## A search over the biaxial strain in the (100) plane for a chosen volume per atom of KAs2HO6 (P2_1/c)

For KAs2HO6 (P2_1/c), the goal is a volume per atom of 14.324 Å³ within 0.030 Å³, and PET-OMat-S calculations in UPET are used to find the biaxial strain in the (100) plane that achieves it. Runs were possible at 0, +1.2, +2.4 and +3.6 % and at no other settings, which limits the question to these points.

A first calculation at +3.6 % gives 14.743 Å³. The value so far was too high. Because stretching a crystal usually gives it more volume, the next run used +1.2 %, which gave 14.343 Å³. The value is therefore acceptable, and the search concludes after two runs in total.